# Dependence of the volume per atom of Al2O3 (R-3c) on biaxial strain in the (0001) plane

The biaxial strain in the (0001) plane at which the volume per atom of Al2O3 (R-3c) reaches 8.62 Å³, within 0.01 Å³, is determined from rigid-ion Morse calculations performed with LAMMPS. The search was confined to the discrete settings 0, +0.8, +1.6 and +2.4 %.

An initial run at 0 % yields 8.34 Å³. Because stretching a crystal usually gives it more volume and the current value was too low, +1.6 % was chosen for the next run, giving 8.52 Å³. Linear estimation based on the last two runs gives a setting of about +2.49 %. The run at +2.4 %, the closest available, results in 8.62 Å³. The tolerance is therefore satisfied, and the search was completed after three runs.